# Dependence of the minimum optical phonon frequency of Si6GeSn (R3m) on pressure

At which pressure does the minimum optical phonon frequency of Si6GeSn (R3m) come to 88 cm⁻¹, within 1 cm⁻¹? We answer this with PBE calculations in VASP. Calculations are available only at 0, 1, 2 and 3 GPa.

The first run, at 2 GPa, gives 82 cm⁻¹. With the value too low and only one point available, the direction is unclear. A second run at 1 GPa gives 85 cm⁻¹. A straight line through the last two runs reaches the target at about 0.0 GPa. The nearest available setting, 0 GPa, gives 88 cm⁻¹. This value falls within the tolerance, and no further runs are needed.